### Finding a wanted Young's modulus among crystals with the fluorite structure

My question here is which of 12 crystals with the fluorite structure reaches a Young's modulus of 74.14 GPa, with a tolerance of 6.00 GPa. I answered it by calculating candidates one after another with PET-OMat-S in UPET.

The following table summarises the volume per atom of each candidate, taken from calculations carried out earlier.

| candidate | volume per atom (Å³) |
|---|---|
| CoSi2 | 12.8 |
| SnO2 | 11.4 |
| CrH2 | 5.9 |
| NiCu2 | 13.6 |
| CeO2 | 13.6 |
| CuSn2 | 22.9 |
| VH2 | 6.2 |
| ScH2 | 9.1 |
| RuGe2 | 17.5 |
| NiGe2 | 15.6 |
| TiAl2 | 19.9 |
| ZrS2 | 20.5 |

Earlier results for crystals with the fluorite structure show that those with a larger volume per atom mostly have a lower Young's modulus. I use this to guide the choice of the next candidate. For CuSn2, the first candidate, I obtain 45.23 GPa. This is too low, so I turned to a crystal with a smaller volume per atom: ZrS2, whose volume per atom is 20.5 Å³. It gives 73.93 GPa. With 73.93 GPa, ZrS2 lies within the tolerance of the target, and the search ends after two runs.